Which of 14 crystals of space group P3m1 comes to a minimum optical phonon frequency of 41 cm⁻¹, within 3 cm⁻¹, was determined through successive SevenNet-0 calculations in SevenNet 0.13.0, one candidate per run. For each candidate, the bulk modulus had already been calculated. These values are as follows.

\begin{tabular}{lr}
\hline
candidate & bulk modulus (GPa) \\
\hline
Ca4As2S & 29.6 \\
MnCo9PtRu & 207.6 \\
Co2RhMo & 181.1 \\
Cd2AsCl & 24.9 \\
Ti2CoNi2Si4 & 151.0 \\
YAlO3 & 59.6 \\
VSiC2 & 198.9 \\
AlGa2SbP2 & 65.2 \\
MnCo9PdPt & 171.7 \\
Mg7HgTe2S6 & 45.0 \\
MgMn5Se3S3 & 51.7 \\
InBP2 & 72.0 \\
ZnCo3Si5 & 149.9 \\
InNi2AuBi & 94.9 \\
\hline
\end{tabular}

In earlier results for crystals of space group P3m1, the bulk modulus and the minimum optical phonon frequency mostly rise together, and this relation guided which candidate came next.

Starting with MnCo9PtRu, the calculation gives a minimum optical phonon frequency of 72 cm⁻¹.

The result lies above the target, and the search moves to a lower bulk modulus. For ZnCo3Si5 (149.9 GPa) the calculation yields 47 cm⁻¹.

Too high a value calls for a lower bulk modulus, so InNi2AuBi, with 94.9 GPa, follows and gives 52 cm⁻¹.

The result for InNi2AuBi moved away from the target, contrary to the rule of thumb, which shows that the bulk modulus is not the only factor. Since the value exceeds the target, the next candidate is AlGa2SbP2, whose bulk modulus is lower at 65.2 GPa. Its result is 53 cm⁻¹.

For AlGa2SbP2, the value went in the opposite direction to that expected, so the bulk modulus alone does not determine the outcome. As the value is above the target, Ca4As2S is chosen next for its lower bulk modulus of 29.6 GPa, and it gives 42 cm⁻¹.

Its result meets the target of 41 cm⁻¹ within the tolerance, which identifies it as the crystal sought.